### Finding the share of As replaced by P that gives Al2SbAs (Pmm2) a chosen lattice parameter b

The question now is at which share of As replaced by P the lattice parameter b of Al2SbAs (Pmm2) reaches 12.49 Å, to within 0.01 Å. I answer it with PBEsol calculations in VASP. I can only run the calculation at 0, 33.3, 66.7 and 100 %, so I will restrict the search to these settings.

At 33.3 % I obtain 12.58 Å. The value is too high. With only one run I cannot yet tell in which direction to move, so I make a second run at 0 %, which gives 12.63 Å. A straight line through the last two runs reaches the target at about 93 %. The nearest setting available is 100 %, which gives 12.45 Å. Drawing a straight line through the last two results, I expect the target near 78 %. I take the closest available setting, 66.7 %, and get 12.49 Å. The result lies within the tolerance of the target, so I am done after four runs.